Which biaxial strain in the (010) plane gives FeNi6Pt (Cmcm) a density of 11.05 g/cm³? The tolerance is 0.02 g/cm³. Runs with EAM in LAMMPS settle this. Runs are available only at the following settings: -0.75, 0, +0.75 and +1.5 %.

The search starts at 0 %. The value there is 11.25 g/cm³.

It is known that stretching a crystal usually lowers its density. The value reached so far is too high. The next run therefore uses +0.75 %. Its result is 11.15 g/cm³.

A straight line through the two latest points reaches the target at roughly +1.50 %. The setting +1.5 % comes closest. The run there gives 11.04 g/cm³.

The result matches the target of 11.05 g/cm³ within the tolerance. The search stops after three runs.